### Finding the biaxial strain in the (001) plane that gave GeO2 (rutile) a set band gap

Task: find the biaxial strain in the (001) plane at which the band gap of GeO2 (rutile) reached 1.07 eV, within 0.01 eV. Calculations were run with PBE+D3(BJ) in CP2K 2026.2. Only the settings 0, +0.5, +1 and +1.5 % were available for runs.

Run 1 was made at 0 % and gave 1.10 eV. The result of the first run, made at an end of the range of settings, was too high. That left only the settings on one side. +0.5 % was tried next and gave 1.07 eV. The search ended here, since the result was inside the tolerance. Total: two runs.